# Finding the pressure at which SiGeO4 (P-6m2) reaches a target band gap

The goal is a band gap of 5.01 eV for SiGeO4 (P-6m2), within 0.03 eV, by adjusting the pressure. The runs below were done with r2SCAN in VASP. The set of settings is fixed at 0, 2, 4 and 8 GPa, and runs outside that set are not possible.

The first run, at 2 GPa, gives 5.10 eV.

Too high so far. To see which way the value moves, a second run at 8 GPa is needed, and it gives 5.44 eV.

The linear estimate from the last two runs is about 0.4 GPa. The nearest setting I can use is 0 GPa, and it gives 4.95 eV.

The neighbouring settings 0 GPa and 2 GPa give results on either side of 5.01 eV, but both miss the tolerance, and there is nothing in between to try. The better of the two is 0 GPa, with 4.95 eV. Linear interpolation between them suggests the target would be reached at about 0.8 GPa.